### Which biaxial strain in the (0001) plane yields the wanted strain normal to the plane in NaSbO3 (R-3)

Which biaxial strain in the (0001) plane gives NaSbO3 (R-3) a strain normal to the plane of 0.26 %? A deviation of up to 0.06 % is accepted. The strain normal to the plane is calculated with PBEsol in VASP. Runs are possible only at -1, -0.5, +0.5 and +1 %.

At +1 %, the result is -0.60 %. So far the result is too low. We know that a crystal that is stretched in a plane usually gets thinner across it. That points to +0.5 %, which gives -0.30 %.

A straight line through the last two results points to -0.43 %. The nearest setting we can use is -0.5 %. It gives 0.30 %. Close enough to the target of 0.26 %. The search ends after three runs.

Here are all the runs, in the order they were done.

```
strain (%)  normal strain (%)
1                       -0.60
0.5                     -0.30
-0.5                     0.30
```